Selecting from crystals that contain molybdenum by shear modulus

Calculations with PET-MAD-S 1.6 in UPET 0.3.1, done for one candidate at a time, are used to find which of 9 crystals that contain molybdenum has a shear modulus of 56.60 GPa, within 4.00 GPa.

The table below lists the formation energy of each candidate, taken from earlier calculations.

| candidate | structure | formation energy (eV/atom) |
|---|---|---|
| NbMo | Cmmm | -0.0421 |
| W2MoSi5Ge | Cm | -0.2779 |
| AlW2Mo | Imm2 | -0.0222 |
| TaW2Mo2C5 | P3m1 | -0.2471 |
| MoSi2 | P6_222 | -0.4345 |
| NbWMo2 | Heusler | -0.0855 |
| HfNb2MoC4 | C2/m | -0.6241 |
| GaMo2 | P6_3/mmc | 0.1199 |
| Ta3Mo | Fm-3m | -0.0748 |

Among crystals that contain molybdenum, a higher formation energy has mostly gone with a lower shear modulus in earlier results, and the search uses this as a guide. Starting with MoSi2, the calculation gives 135.70 GPa. With the value above the target, Ta3Mo is tried next for its higher formation energy of -0.0748 eV/atom. The result is 55.30 GPa. Since the result falls within the tolerance of the target, this crystal is the answer and the search ends.